# ZrHf2TiSe8 (P-3m1): matching a target in-plane stress by adjusting the biaxial strain in the (0001) plane

The question here is at which biaxial strain in the (0001) plane the in-plane stress of ZrHf2TiSe8 (P-3m1) reaches 1.698 GPa, within 0.300 GPa. We answer it with r2SCAN+D3(BJ) calculations in VASP 6.6.1. Runs can be done at -2.4, -1.2, +1.2 and +2.4 %, but not at any setting in between or beyond.

Our starting point is +2.4 %, which gives 3.180 GPa. Physics helps here: more stretching needs more tensile stress. As the current value is too high, we move to +1.2 %. The result is 1.671 GPa. This lies within the tolerance, and we stop here after two runs.